We want the share of Pt replaced by Sn at which the lattice parameter a of Pt2Se3S (single layer) comes to 3.735 Å, give or take 0.006 Å. Calculations with PBEsol in VASP should tell us. The choice is restricted to the settings we can actually run, which are 0, 25, 50, 75 and 100 %.

First up is 0 %, giving 3.655 Å. Too low at the very first setting, which was already at the edge of the range. So the search can only continue on one side, and 50 % is the next stop. It returns 3.711 Å. A linear estimate from the last two points puts the target near 71 %, so we run the closest setting, 75 %, and get 3.738 Å. Good enough: it is inside the tolerance band around 3.735 Å, so no further runs are needed.